# Selecting one of the crystals that contain tin by mean nearest-neighbour distance

Using UPET with PET-OMat-S, the mean nearest-neighbour distance is calculated for candidates from 10 crystals that contain tin, one at a time, until one reaches 2.4184 Å within 0.0200 Å. The table below lists the known mean atomic mass of each candidate.

```
candidate         mean atomic mass (u)
Si5Ge2Sn (Amm2)                   50.5
Sn3SeS2 (P-3m1)                   83.2
Ni5AgSn2 (Amm2)                   79.8
Si5Sn3 (P-43m)                    62.1
SnSb2Te4 (I-4m2)                 124.7
SnS2 (I-42d)                      60.9
Cu3PtSn4 (P2/m)                  107.6
Cu5AuSn6 (P-3m1)                 102.2
CuSn4 (I4/mmm)                   107.7
BaSc2SnO6 (R32)                   44.2
```

In earlier work on crystals that contain tin, those with a higher mean atomic mass were mostly found to have a larger mean nearest-neighbour distance. Candidates are picked with this in mind. The search starts with Sn3SeS2, which gives 2.9462 Å. The result lies above the target. The next choice, BaSc2SnO6, has a lower mean atomic mass of 44.2 u and gives 2.0713 Å. Linear estimate from the last two results: mean atomic mass about 59.7 u. Closest remaining candidate: SnS2, at 60.9 u. Result: 2.4316 Å. With this the search is complete after three runs: this is the crystal required.